## Adjusting the pressure to set the volume per atom of Fe2Co2Ni (C2/m)

For Fe2Co2Ni (C2/m), we searched for the pressure yielding a volume per atom of 10.442 Å³ within 0.050 Å³, with each run calculated at the SevenNet-0 level in SevenNet 0.13.0. Runs can be carried out only at 0, 2.5, 5 and 10 GPa, with no intermediate settings.

A first calculation at 0 GPa gives a value of 11.138 Å³. It is known that pressure lowers the volume per atom. As the value reached so far is too high, the search moves to the side this points to, where 2.5 GPa gives 10.768 Å³. The linear estimate based on the last two runs is about 4.7 GPa, and the closest setting that can be used, 5 GPa, gives 10.453 Å³. Since this is within the tolerance, the search is complete after three runs.